This section identifies which of 13 crystals of four elements has a transverse speed of sound of 3.0 km/s, within 0.1 km/s. We calculated candidates one by one with PET-OMat-S in UPET 0.3.1. We list below the volume per atom of each candidate. The values come from earlier calculations.

```
candidate     structure  volume per atom (Å³)
KNaLi2Se2          P4mm                  23.0
AlGaInAs3        P6_3mc                  25.6
TaMnAlCo          F-43m                  13.1
TaNi2PtSi4           Pm                  14.3
CuSnTeSe            R3m                  23.6
NbWSi2Ge2          Amm2                  15.1
Ti3Ta3SiGe2       P-62m                  16.2
CdNi2Au2Ge        P-6m2                  15.5
Al3Ga2As2N3          Cm                  15.0
Ni5Ru3Si2Ge2       P3m1                  12.3
LiNbTeO6             R3                  11.9
CuAgSnBi           P3m1                  23.2
ScAl2Ga2N5         C2/m                   9.6
```

The choice of candidates followed a trend from earlier results for crystals of four elements. In these, the transverse speed of sound mostly falls as the volume per atom rises. The first calculation, for TaMnAlCo, gives 3.5 km/s. The result exceeds the target. NbWSi2Ge2, with its larger volume per atom of 15.1 Å³, gives 3.8 km/s. For NbWSi2Ge2, the value went the wrong way. The volume per atom alone does not decide the result. To lower the result, we chose Ti3Ta3SiGe2, whose volume per atom is larger (16.2 Å³). This gives 3.0 km/s. The target is met by Ti3Ta3SiGe2, at 3.0 km/s.